Required pressure for a given bulk modulus of Cr (bcc)

For Cr (bcc) I looked for the pressure that gives a bulk modulus of 283.37 GPa, accepting a deviation of up to 2.00 GPa. The calculations were done with PET-OMAD-S in UPET 0.3.1. I can run the calculation at 0, 2, 4, 6 and 8 GPa and at no other setting.

At 4 GPa the result is 264.78 GPa. That is too low, and one run does not tell me which direction to go, so I tried 0 GPa next. It gives 246.79 GPa. From the last two runs, a linear estimate points to about 8.1 GPa, so I chose 8 GPa as the nearest available setting. It gives 283.77 GPa. The result is within tolerance of the target, so no further runs are needed. Total: three runs.